## Picking a crystal with a set longitudinal speed of sound from crystals that contain nickel

Among 12 crystals that contain nickel, we look for one with a longitudinal speed of sound of 6.5 km/s, within 0.1 km/s, calculating each candidate separately with PET-OMat-S in UPET.

For each candidate, the mean nearest-neighbour distance is already available from earlier calculations.

```
candidate,structure,mean nearest-neighbour distance (Å)
Zn2Ni3O5,R-3m,2.13
Mn2CoNi5,Pmmm,2.50
Fe2Ni3,C2/m,2.48
FeCo2Ni,P2/m,2.49
Ta8Co3Ni,P422,2.56
Ni3P2Cl2,C2/m,2.29
ZrMnNi2,Amm2,2.50
NiCuRu,I4mm,2.53
TbNiSb,half-Heusler,2.76
Ni3PdIr2Si3,Amm2,2.33
NiCu2Ag,P-3m1,2.54
Ni2SiGe,P2_1,2.37
```

Earlier results indicate that, for crystals that contain nickel, the longitudinal speed of sound is mostly lower where the mean nearest-neighbour distance is larger. The choice of candidates follows this pattern.

For NiCuRu, the first candidate, the calculated longitudinal speed of sound is 5.5 km/s.

The result lies below the target. The next candidate therefore has a smaller mean nearest-neighbour distance: Ni3P2Cl2, at 2.29 Å, which gives 5.1 km/s.

Contrary to the rule of thumb, Ni3P2Cl2 took the value further from the target. The mean nearest-neighbour distance is clearly not all that counts, and the search continues. To bring the value up, the search moves to a smaller mean nearest-neighbour distance. With 2.13 Å, Zn2Ni3O5 is chosen, and it gives 6.5 km/s.

With this result, the search has found its crystal after three runs.